### Screening crystals that contain rubidium for a set value of minimum direct gap

This search runs through 14 crystals that contain rubidium to find a minimum direct gap of 1.932 eV, allowing 0.100 eV. Calculations with PBE in Quantum ESPRESSO are done for one crystal at a time.

Values of the formation energy from earlier calculations are given below for all candidates.

| candidate | formation energy (eV/atom) |
|---|---|
| Rb5ICl4 (P4/mmm) | -1.79 |
| RbNaBi2O4 (C2) | -1.32 |
| Cs2RbLaCl6 (Fm-3m) | -2.21 |
| Rb2BaSrBr6 (P2_1/c) | -2.11 |
| Rb3AuO2 (R-3c) | -0.97 |
| RbKZn2F6 (Fm-3m) | -2.53 |
| Rb2NiTe2 (Immm) | -0.64 |
| Rb2SrSnBr6 (P2_1/c) | -1.70 |
| RbBe2BO3F2 (R32) | -2.84 |
| RbLiTa2O6 (Amm2) | -2.59 |
| CsRbClF (P4mm) | -2.30 |
| Rb2YAuCl6 (Fm-3m) | -1.72 |
| CsRbHfCl6 (F-43m) | -2.07 |
| RbInSiO4 (P6_3) | -2.11 |

Among crystals that contain rubidium, a higher formation energy has mostly gone with a smaller minimum direct gap in earlier results. The choice of candidates follows this. The search starts with Rb2NiTe2, which gives 0.654 eV. This is too low, so a crystal with a lower formation energy is next: RbNaBi2O4, with -1.32 eV/atom. It gives 2.159 eV. A linear estimate places the target at a formation energy of about -1.22 eV/atom. Among those not yet calculated, Rb3AuO2 comes closest with -0.97 eV/atom. It yields 1.941 eV. This is the crystal sought. The search ends after three runs.